**Search among films that contain oxygen for a wanted electron affinity**

Calculations with LAK (VASP) were run on one candidate after the other to find which of 13 films that contain oxygen has an electron affinity of 4.8 eV, with a tolerance of 0.2 eV. Prior to computing the properties, each structure was relaxed with PBEsol. The band gap of each candidate, known from earlier calculations, is listed in the following table.

| candidate | crystal structure | film | band gap (eV) |
|---|---|---|---|
| TiGe2O6(001) | C2 | 17.3 Å | 4.334 |
| Cu2O(111) | Pn-3m | 9.8 Å | 0.789 |
| SnSiO4(010) | Pc | 16.0 Å | 3.380 |
| Ta2O5(010) | Pmmn | 19.5 Å | 1.539 |
| ZrTiO4(010) | P2/c | 10.2 Å | 3.747 |
| ZrO2(100) | P4_2/nmc | 9.0 Å | 3.549 |
| TiSiO4(110) | Imm2 | 4.9 Å | 0.736 |
| LaCuSeO(100) | P4/nmm | 8.0 Å | 1.671 |
| LiCuO2(100) | C2/m | 12.5 Å | 0.742 |
| CdSnO3(001) | C2/m | 14.1 Å | 1.450 |
| SiO2(0001) | P3_121 | 12.7 Å | 4.257 |
| Al2O3(0001) | R-3c | 13.0 Å | 5.643 |
| HfSnO4(010) | Cmmm | 13.6 Å | 2.508 |

For films that contain oxygen, earlier results indicate that the electron affinity is mostly smaller where the band gap is larger. This relation was used to choose candidates.

To begin, SiO2(0001) is taken, giving an electron affinity of 4.5 eV.

Since the value is below the target, the next choice is ZrTiO4(010), whose band gap is smaller at 3.747 eV. The result is 4.7 eV.

The search thus ends with this crystal, which meets the target within the tolerance.